# Matching a target effective electron mass within a set of crystals that contain tin

The question here is which of 9 crystals that contain tin has an effective electron mass of 0.49 mₑ to within 0.01 mₑ. We calculate the effective electron mass candidate by candidate with PBEsol+U, using VASP.

We start from the band gap values of the candidates, which earlier calculations have already provided.

| candidate | structure | band gap (eV) |
|---|---|---|
| SnSiO4 | F-43m | 2.97 |
| TiSnPb2O6 | Fm-3m | 2.58 |
| Mg3Sn2O5 | I4/mmm | 0.99 |
| ZnSnAsP | I2_12_12_1 | 0.51 |
| SnO2 | rutile | 0.86 |
| TiSnPb2O6 | I4mm | 2.44 |
| HfSi2SnO8 | Immm | 2.50 |
| Cd3SnSe2S2 | P3m1 | 0.85 |
| TiSnPb2O6 | Pm | 2.17 |

In earlier results for crystals that contain tin, candidates with a larger band gap mostly also had a larger effective electron mass, so we let the band gap steer the search.

For Mg3Sn2O5, the first candidate, we obtain 0.27 mₑ.

The value lies below the target, so we move to TiSnPb2O6 (Fm-3m), whose larger band gap of 2.58 eV should help. It gives 0.28 mₑ.

Being below the target, this calls for a candidate with a larger band gap. SnSiO4, at 2.97 eV, gives 0.49 mₑ.

The result falls within the tolerance, so this is the crystal the search was after.